For Mg5PbSe3S3 (Cm), the question is which pressure gives a lattice parameter c of 10.043 Å, within 0.020 Å. Calculations with PBEsol, run in VASP 6.6.1, are used to answer it. Keep in mind that runs exist only for 0, 2, 4 and 8 GPa, so the answer must be one of these settings.

The first run, at 2 GPa, gives 9.917 Å. The value so far is too low. Since pressure usually shortens the lattice parameters, the next setting to try is 0 GPa, which gives 10.041 Å. Since this lies within the tolerance, the search is finished.